How the pressure sets the volume per atom of TaPtS4 (P2/m)

The task: find the pressure at which TaPtS4 (P2/m) has a volume per atom of 18.92 Å³, give or take 0.05 Å³. Calculations with r2SCAN+D3(BJ), run in VASP, will answer it. Keep in mind that runs can only be done at the following settings: 0, 0.5, 1 and 2 GPa.

To begin, a run at 0 GPa yields 19.87 Å³. So far the value is too high. Since pressure lowers the volume per atom, the next setting should lie on the side this points to, so we try 1 GPa. It gives 19.35 Å³.

From the last two runs, a linear estimate puts the target at roughly 1.83 GPa. We take 2 GPa, the nearest available setting, and obtain 18.94 Å³. This result is close enough to the target of 18.92 Å³, and the search stops here after three runs.